Calculations with PBEsol in GPAW 26.7.0 determine the biaxial strain in the (001) plane at which MnFeNi2 (Pmmm) has a density of 8.45 g/cm³, to within 0.02 g/cm³. Runs are available only at -2, -1, 0, +1 and +2 %.

At -2 % the result is 8.92 g/cm³. The value is too high. Since stretching a crystal usually lowers its density, the next setting is -1 %, which gives 8.81 g/cm³.

A straight line through the last two runs reaches the target at about +2.3 %. The nearest available setting, +2 %, gives 8.44 g/cm³. This is within tolerance. The search ends.

All runs described above are listed below in the order performed.

```
strain (%),density (g/cm³)
-2,8.92
-1,8.81
2,8.44
```